# Selecting among films that contain boron by their surface energy

The question here is which of 13 films that contain boron has a surface energy of 3.1 J/m² to within 0.1 J/m². We calculate the surface energy candidate by candidate with r2SCAN, using GPAW 26.7.0.

For reference, the table below lists the mean nearest-neighbour distance of each candidate, taken from earlier calculations.

| candidate | crystal structure | film | mean nearest-neighbour distance (Å) |
|---|---|---|---|
| MoB2(11-20) | P6/mmm | 4.5 Å | 1.94 |
| BSi2As(110) | I-42d | 9.0 Å | 2.06 |
| BSb(110) | zinc blende | 7.4 Å | 2.22 |
| BN(110) | zinc blende | 6.4 Å | 1.51 |
| Ga2BAs3(11-20) | P3m1 | 3.9 Å | 2.19 |
| B3AsP2(11-20) | P3m1 | 9.8 Å | 1.95 |
| AlMoB(001) | Cmcm | 4.6 Å | 2.14 |
| Al2BAsP2(100) | Imm2 | 9.2 Å | 2.12 |
| TlBS3(010) | P2_1/c | 11.8 Å | 2.16 |
| BaIr2B2(101) | I4/mmm | 11.1 Å | 2.26 |
| BAs(110) | zinc blende | 11.8 Å | 2.04 |
| BP(110) | zinc blende | 16.0 Å | 1.94 |
| GaB2As3(100) | Imm2 | 3.6 Å | 2.06 |

For films that contain boron, earlier results indicate that the surface energy is mostly lower where the mean nearest-neighbour distance is larger. We rely on this when choosing candidates.

1. First in line is TlBS3(010). Its surface energy is 0.1 J/m².
2. This is too low, so we turn to a crystal with a smaller mean nearest-neighbour distance: BN(110), whose mean nearest-neighbour distance is 1.51 Å. It gives 3.0 J/m².

This meets the target of 3.1 J/m² within the tolerance, so the search ends with this crystal.